**Matching a wanted surface energy among films that contain indium**

To find which of 11 films that contain indium reaches a surface energy of 0.6 J/m², to within 0.1 J/m², the candidates go through PET-OMAD-S calculations in UPET one at a time. Earlier calculations supply one number per candidate, the mean nearest-neighbour distance:

\begin{tabular}{lrrr}
\hline
candidate & crystal structure & film & mean nearest-neighbour distance (Å) \\
\hline
LaIn3(111) & Cu3Au type & 8.1 Å & 3.247 \\
InCuSe2(110) & I-42d & 8.3 Å & 2.398 \\
GaInO3(0001) & R-3 & 4.7 Å & 1.994 \\
In3AsN2(100) & Imm2 & 5.6 Å & 2.192 \\
In3SbAsP(11-20) & P3m1 & 4.3 Å & 2.584 \\
Al2In3P5(100) & I-4m2 & 8.1 Å & 2.433 \\
AlGaInN3(100) & C2/m & 22.5 Å & 2.056 \\
Ga2InAsP2(010) & Imm2 & 6.0 Å & 2.401 \\
Al3InAs4(010) & Cm & 8.2 Å & 2.458 \\
InPt4Sb(010) & C2/m & 5.9 Å & 2.609 \\
InI(001) & Cmcm & 9.4 Å & 3.168 \\
\hline
\end{tabular}

Among films that contain indium, a larger mean nearest-neighbour distance has mostly gone with a lower surface energy in earlier results, and the search uses this to pick candidates.

First up is InPt4Sb(010), which gives 1.5 J/m². The result is too high. Aiming lower, we pick a candidate with a larger mean nearest-neighbour distance, namely LaIn3(111) with 3.247 Å, and obtain 0.7 J/m². That is close enough to the target to end the search, after two runs, with this crystal.